Here 10 crystals of space group R3m are searched for a maximum zone-centre phonon frequency without LO shift of 430.20 cm⁻¹, within 20.00 cm⁻¹, with one candidate at a time calculated by r2SCAN in the unnamed plane-wave code.

Values of the mean nearest-neighbour distance for all candidates are available from earlier calculations and appear below.

<table>
<tr><th>candidate</th><th>mean nearest-neighbour distance (Å)</th></tr>
<tr><td>Al2Ga3N5</td><td>1.9101</td></tr>
<tr><td>Al3In2AsP4</td><td>2.4078</td></tr>
<tr><td>Hf2GeSn</td><td>2.7613</td></tr>
<tr><td>Cd2BiCl</td><td>2.8201</td></tr>
<tr><td>Cd2SbCl</td><td>2.7614</td></tr>
<tr><td>HfTaVC2</td><td>2.1587</td></tr>
<tr><td>TaSiC2</td><td>1.9601</td></tr>
<tr><td>Ga8As4P3N</td><td>2.2675</td></tr>
<tr><td>AlGa4N5</td><td>1.9276</td></tr>
<tr><td>Cd2AsCl</td><td>2.6094</td></tr>
</table>

Since earlier results for crystals of space group R3m show a larger mean nearest-neighbour distance mostly going with a lower maximum zone-centre phonon frequency without LO shift, the candidates are chosen accordingly.

1. For Cd2BiCl, the first candidate, the result is 151.90 cm⁻¹.
2. With the result below the target, Cd2AsCl is chosen for its smaller mean nearest-neighbour distance of 2.6094 Å. It gives 210.68 cm⁻¹.
3. The value falls short, so the choice falls on a smaller mean nearest-neighbour distance: Ga8As4P3N (2.2675 Å) yields 432.61 cm⁻¹.

The crystal thus meets the target within the tolerance, and the search ended.